At which pressure does Zn2GaAgO4 (P2/m) have a minimum direct gap of 0.978 eV, within 0.004 eV? To be answered by PBEsol calculations in VASP. Runs are available only at 0, 2, 4 and 6 GPa.

Initial setting 2 GPa, result 0.923 eV.

Too low. One run does not show the direction, so a second run at 6 GPa: 0.977 eV. This is within the tolerance around the target of 0.978 eV, so the search ends here after two runs.